## Bulk modulus of Pd (fcc) as a function of share of Pd replaced by Ir

Calculations with PBE in VASP 6.6.1 were used to determine the share of Pd replaced by Ir at which the bulk modulus of Pd (fcc) reaches 169 GPa, within 9 GPa. No settings other than 0, 25, 50, 75 and 100 % were considered in the calculations.

The search is started at 50 %, where 255 GPa is obtained. This is too high, and the direction cannot be told from one run, so a second run is made at 25 %, giving 211 GPa.

The target is estimated at about 1 % by a straight line through the two latest runs. The nearest setting that can be used is 0 %, and it gives 169 GPa. The target 169 GPa is thereby reached within the tolerance, and no further runs were made.